There are 11 crystals of space group P6_3mc that contain oxygen to choose from. We want one with a minimum direct gap of 2.79 eV, give or take 0.20 eV. We calculate one candidate at a time with PBE in GPAW. Earlier calculations give the volume per atom for each candidate. They are listed in the table below.

```
candidate  volume per atom (Å³)
ScAlCO                     11.8
SiGeO4                     19.6
TiSiO4                     21.1
AlInCO                     12.6
MgZn2O3                    12.3
ZrSiO4                     23.8
SiGe6O8                    16.9
HfSiO4                     23.8
Mg6SiO8                    14.8
AlGaCO                     10.9
ZnO                        12.3
```

Among crystals of space group P6_3mc that contain oxygen, a larger volume per atom mostly goes with a larger minimum direct gap. This is known from earlier results. It guided my choice. The search begins with SiGeO4. Its minimum direct gap is 4.07 eV. The result is above the target. The next candidate should have a smaller volume per atom. We choose SiGe6O8, at 16.9 Å³. It gives 2.78 eV. The value is close enough to 2.79 eV. This crystal is the answer.